## Which share of Li replaced by Na gives LiCl (rock salt) the lattice parameter a we want

Here's the question. At what share of Li replaced by Na does the lattice parameter a of LiCl (rock salt) reach 5.50 Å, within 0.03 Å? We answer it with PBEsol calculations in Quantum ESPRESSO. Runs are possible at 0, 25, 50, 75 and 100 %. That's the full list.

We start at 0 %. That gives 5.06 Å. Too low at the extreme setting. So we can drop that end and look only the other way. 50 % is next. The result is 5.38 Å.

Draw a straight line through the last two runs. It hits the target at about 69 %. The nearest setting we can use is 75 %. There we get 5.50 Å. Close enough to 5.50 Å. We can stop.